Find the share of In replaced by Ge that brings the maximum gap near the Fermi level of InS (sheet) to 1.9 eV within 0.1 eV. Calculations use PBEsol in Quantum ESPRESSO 7.5. Restrict the search to 0, 5.56, 12.5 and 25 %, since these are the only settings at which runs can be carried out.

The first run, at 5.56 %, gives 1.5 eV. This is too low, and one run does not show which way to go, so a second run is made at 0 %. It gives 1.9 eV. Result: 0 % gives 1.9 eV, which meets the target. Two runs were needed in all.